## Strain along [111] under uniaxial stress needed for the target transverse strain of CdTe (zinc blende)

At which strain along [111] under uniaxial stress does the transverse strain of CdTe (zinc blende) come to −0.328 %, within 0.030 %? We answer this with PET-OMAD-S+D3(BJ) calculations in UPET 0.3.1. Calculations can be run at -1, -0.5, +0.5 and +1 % and at no other settings.

The first run, at +0.5 %, gives −0.161 %. It is known that a crystal that is stretched in one direction usually shrinks across it. With the value too high, the next setting is +1 %, and it gives −0.316 %. The result meets the target of −0.328 % within tolerance, and the search is complete.